Searching crystals of space group I4_1/amd for a given formation energy

Problem: which of the 10 crystals of space group I4_1/amd has a formation energy of -2.7652 eV/atom, to within 0.0800 eV/atom? The formation energy is calculated with PBEsol in VASP 6.6.1, one candidate at a time.

We begin with the volume per atom of each candidate, known from earlier calculations.

| candidate | volume per atom (Å³) |
|---|---|
| GeO2 | 10.51 |
| NaBiS2 | 22.93 |
| LiAlO2 | 7.82 |
| NaScO2 | 11.25 |
| LiScO2 | 10.04 |
| KScO2 | 13.78 |
| Mn2ZnO4 | 10.66 |
| CaLi4N2 | 12.63 |
| SbO2 | 15.42 |
| CaFe2O4 | 11.76 |

For crystals of space group I4_1/amd, earlier results show the formation energy is mostly higher where the volume per atom is larger. That points the way. First, SbO2: -1.2758 eV/atom. The value is too high. Moving to a smaller volume per atom, LiAlO2 (7.82 Å³) gives -2.8027 eV/atom. This is the crystal we were looking for, so the search ends here.